Using Quantum ESPRESSO 7.5 with PBE, we search for the biaxial strain in the (100) plane at which Ga4SnO8 (C2/m) reaches a band gap of 1.896 eV, within 0.030 eV. Calculations are available only at the following settings: 0, +1.5, +3 and +4.5 %.

The search begins at +1.5 %, where the result is 1.736 eV. This is too low, and a single run does not show which way to go. So a second run is made at +3 %. It gives 1.556 eV.

A straight line through the last two runs reaches the target at about +0.2 %. The nearest available setting is 0 %, which gives 1.903 eV. This is within the tolerance of the target, so the search ends here.